Using r2SCAN in the unnamed code, I look for the share of Zn replaced by Cd at which ZnO (wurtzite) reaches a shear modulus of 22.4 GPa, within 2.0 GPa. I can run calculations only at the following settings: 0, 33.3, 50, 83.3 and 100 %.

My first run is at 83.3 %. It gives 19.1 GPa. Too low so far. I probe 33.3 % to see which way the value moves, and obtain 31.4 GPa. Runs at 33.3 % and 83.3 % enclose the target, so I go to 50 %. It gives 26.6 GPa. I stop here without a hit. The target, 22.4 GPa, falls between the results for the adjacent settings 50 % and 83.3 %, and neither result is close enough. I record 83.3 % as the closest, with 19.1 GPa, and a linear estimate of about 69 % for the point where 22.4 GPa would be reached.